The mean nearest-neighbour distance of NaNbSeS (P-6m2) depends on the strain along [0001] under uniaxial stress, and the task is to find the setting at which it equals 2.5797 Å within 0.0005 Å. All calculations use LDA in VASP. It should be kept in mind that the runs are restricted to the settings -2.25, -1.5, -0.75 and 0 %.

The initial run is made at 0 % and gives 2.5905 Å. So far the value is too high. Since stretching a crystal usually moves its atoms apart, the next setting should lie on the side that corrects this, and −1.5 % was chosen. It gave 2.5834 Å. By a linear estimate from the two most recent runs, the target lies at about −2.28 %. The calculation at the nearest available setting, −2.25 %, gives 2.5800 Å. This meets the target: at −2.25 % the result is 2.5800 Å, close enough to 2.5797 Å. The search took three runs.